For Sn3PbSe2S2 (single layer), the biaxial strain in its plane giving a mean nearest-neighbour distance of 2.6783 Å, within 0.0005 Å, was sought. The runs used PBE in VASP 6.6.1. Runs were available for 0, +1.5, +3 and +4.5 %, and only for these.

At 0 %, the starting point, the result was 2.6819 Å. With the first run at the end of the range and its value too high, only one direction was left to search. The run at +3 % followed and returned 2.6752 Å.

A straight line through the last two runs reached the target at about +1.6 %. The nearest available setting was +1.5 %, which gave 2.6781 Å. The result lay within the tolerance of the target, so no further runs were made.